### Selection among films with (111) faces by ionisation energy

This search looks for a crystal with an ionisation energy of 6.5 eV, within 0.2 eV, among 9 films with (111) faces. Each candidate is calculated separately with PBE as implemented in SIESTA 5.4.2. Values of band gap for the candidates, as obtained in earlier calculations, are collected below.

```json
[
  {"candidate": "Ge3H(111)", "crystal structure": "–", "film": "10 Å, H-capped, H at the surface", "band gap (eV)": 0.7},
  {"candidate": "CaF2(111)", "crystal structure": "fluorite", "film": "15.6 Å", "band gap (eV)": 7.0},
  {"candidate": "Mg2Sn(111)", "crystal structure": "antifluorite", "film": "7.9 Å", "band gap (eV)": 0.5},
  {"candidate": "CdF2(111)", "crystal structure": "fluorite", "film": "12.7 Å", "band gap (eV)": 3.1},
  {"candidate": "PbF2(111)", "crystal structure": "fluorite", "film": "13.8 Å", "band gap (eV)": 4.2},
  {"candidate": "C(111)", "crystal structure": "diamond", "film": "4.1 Å, H-capped", "band gap (eV)": 3.9},
  {"candidate": "Si(111)", "crystal structure": "diamond", "film": "6.3 Å, H-capped", "band gap (eV)": 1.5},
  {"candidate": "Na2O(111)", "crystal structure": "antifluorite", "film": "16.0 Å", "band gap (eV)": 1.7},
  {"candidate": "Na2Li8O5(111)", "crystal structure": "–", "film": "13 Å, Na at the surface", "band gap (eV)": 0.6}
]
```

Within films with (111) faces, earlier results associate a larger band gap mostly with a higher ionisation energy, which guides the choice. The first candidate is CaF2(111), with a calculated ionisation energy of 7.7 eV. This is above the target, so a crystal with a smaller band gap is taken next: PbF2(111), with a band gap of 4.2 eV. It gives 6.6 eV. With this result the target of 6.5 eV is met within the tolerance, and the search among the crystals ends here.